The task in this exercise is to find the biaxial strain in the (0001) plane that brings the volume per atom of MoS2 (R3m) to 17.006 Å³, to within 0.030 Å³, using LDA as implemented in SIESTA 5.4.2. Calculations are available only at the following settings: -1.5, -0.75, 0, +0.75 and +1.5 %.

Starting at -1.5 %, the calculation yields 16.491 Å³. Recall that stretching a crystal usually gives it more volume. The value so far being too low, the next run takes -0.75 %, and the result is 16.656 Å³.

The linear estimate from the last two runs is about +0.84 %. Taking the nearest setting, +0.75 %, we find 16.998 Å³. This is within the tolerance, so the search ends.